This study identifies, by calculation, the pressure required for the lattice parameter a of KNbSe3 (R3m) to equal 7.066 Å within 0.009 Å. All runs use r2SCAN as implemented in VASP 6.6.1. Runs are available exclusively at 0, 1.5, 3 and 4.5 GPa, and no intermediate settings were examined.

At 1.5 GPa, the first run returns 7.162 Å. The result to date is too high. It is established that pressure usually shortens the lattice parameters, so the search continues with 4.5 GPa, for which a value of 7.060 Å is obtained.

Agreement with 7.066 Å is thus achieved within the tolerance, concluding the search after two runs. Interpolation between runs places the exact target of 7.066 Å at approximately 4.32 GPa.